### Matching a target formation energy within a set of crystals that contain niobium

We searched 11 crystals that contain niobium for a formation energy of -0.73 eV/atom (within 0.10 eV/atom). The formation energy of each candidate was computed in turn with LDA in VASP.

The mean atomic mass is already known for every candidate and is listed below.

| candidate | structure | mean atomic mass (u) |
|---|---|---|
| HfNbCN | P3m1 | 74.4 |
| NbWS4 | P-6m2 | 67.5 |
| NbZnAu6 | P4/mmm | 167.5 |
| Nb3W | Fm-3m | 115.6 |
| LiNbMnO4 | Imma | 31.3 |
| Nb4AsP3 | C2 | 67.4 |
| TaNb3O10 | Pm | 44.3 |
| Nb2Cr2CN | P4mm | 52.6 |
| TaNbC2 | Fd-3m | 74.5 |
| TaNbIn2O8 | P2 | 52.6 |
| NbCo2Ir | P4/mmm | 100.7 |

In earlier results for crystals that contain niobium, candidates with a higher mean atomic mass mostly also had a higher formation energy, so we let the mean atomic mass steer the search. The first candidate is LiNbMnO4, with a formation energy of -2.41 eV/atom. This is too low, so we turn to a crystal with a higher mean atomic mass: NbCo2Ir, whose mean atomic mass is 100.7 u. It gives -0.40 eV/atom. The last two results, joined by a straight line, suggest a mean atomic mass of about 89.3 u. Among the remaining crystals, TaNbC2 with 74.5 u is closest. Its result is -0.65 eV/atom. This is within the tolerance of the target value, so this crystal is the one we were looking for, found after three runs.